### Which share of Ni replaced by Mn gives ZrNi (Cmcm) the lattice parameter b we want

What share of Ni replaced by Mn puts the lattice parameter b of ZrNi (Cmcm) at 9.81 Å? Within 0.01 Å is good enough. We try settings one by one with PET-MAD-S 1.6 in UPET 0.3.1. Runs are possible at 0, 8.33, 12.5 and 25 %. That's the full list.

Let's begin at 12.5 %. We get 9.84 Å. That's too high. One run doesn't tell us which way to go. So we try 25 % next. It gives 9.77 Å. Look at 12.5 % and 25 %. They are next to each other, and 9.81 Å lies between their results. But neither is within the tolerance. 12.5 % is closer, with 9.84 Å. If we join the two results with a straight line, we reach 9.81 Å at roughly 17.9 %.